# The density of states near the Fermi level of crystals that contain mercury: finding a suitable crystal

The problem is to find which of 10 crystals that contain mercury has a density of states near the Fermi level of 0.149 states/eV per atom, within 0.020 states/eV per atom. The density of states near the Fermi level is calculated with r2SCAN in VASP, for one candidate at a time.

The table below lists the mean nearest-neighbour distance of the candidates, as obtained in earlier calculations.

```json
[
  {"candidate": "YHg", "structure": "R-3m", "mean nearest-neighbour distance (Å)": 3.123},
  {"candidate": "Hg2GeSnSb3P", "structure": "P1", "mean nearest-neighbour distance (Å)": 2.556},
  {"candidate": "HgSnTeSe", "structure": "Pmm2", "mean nearest-neighbour distance (Å)": 2.839},
  {"candidate": "HgSnSe2", "structure": "R-3m", "mean nearest-neighbour distance (Å)": 2.929},
  {"candidate": "HgPd", "structure": "P4/mmm", "mean nearest-neighbour distance (Å)": 2.873},
  {"candidate": "KHgBr3", "structure": "cubic perovskite", "mean nearest-neighbour distance (Å)": 3.011},
  {"candidate": "CdHg3", "structure": "P6_3/mmc", "mean nearest-neighbour distance (Å)": 3.078},
  {"candidate": "Sr2HgPt", "structure": "R3m", "mean nearest-neighbour distance (Å)": 3.018},
  {"candidate": "Hg3PbTe4", "structure": "Pm-3m", "mean nearest-neighbour distance (Å)": 3.108},
  {"candidate": "HgO", "structure": "I4/mmm", "mean nearest-neighbour distance (Å)": 2.412}
]
```

Since earlier results for crystals that contain mercury show that a larger mean nearest-neighbour distance mostly accompanies a higher density of states near the Fermi level, we let the mean nearest-neighbour distance guide the choice. The first candidate is CdHg3. Its density of states near the Fermi level comes out as 0.266 states/eV per atom. As the result is too high, we proceed to KHgBr3, whose mean nearest-neighbour distance of 3.011 Å is smaller. The calculation gives 0.148 states/eV per atom. The value is within the tolerance of the target, and this crystal is the one sought.